Biaxial strain in the (0001) plane as a control on the density of Zr2SN2 (P-3m1)

This search targets a density of 5.28 g/cm³, within 0.01 g/cm³, for Zr2SN2 (P-3m1). The variable is the biaxial strain in the (0001) plane, and CHGNet 0.3.0 calculations in the chgnet package supply each value. Only the settings -1.5, 0, +1.5 and +3 % enter the calculations, so the answer must come from among them.

We begin at +3 % and obtain 5.21 g/cm³. The current result is too low, and stretching a crystal usually lowers its density. The next run therefore uses 0 % and yields 5.35 g/cm³. The linear estimate from the last two runs points to about +1.5 %. We run the nearest available setting, +1.5 %, and obtain 5.29 g/cm³. The value now falls within the tolerance, which ends the search after three runs.